# A wanted mean nearest-neighbour distance for SnS2 (single layer) by adjusting the biaxial strain in its plane

At which biaxial strain in its plane does the mean nearest-neighbour distance of SnS2 (single layer) reach 2.631 Å, within 0.002 Å? Runs with PW91 in SIESTA answer this. Only the settings 0, +0.75, +1.5 and +3 % are available for calculation, and no values in between can be run.

First, 0 %: the run gives 2.623 Å.
It is known that stretching a crystal usually moves its atoms apart. Because the current value is too low, the next run used +1.5 % and obtained 2.639 Å.
A linear estimate puts the target at roughly +0.75 %, so the next run is at +0.75 %, the closest setting. It gives 2.631 Å.
Since the result is within the tolerance, the search ends.

For reference, the runs described so far are listed below in the order of their execution.

| strain (%) | mean nearest-neighbour distance (Å) |
|---|---|
| 0 | 2.623 |
| 1.5 | 2.639 |
| 0.75 | 2.631 |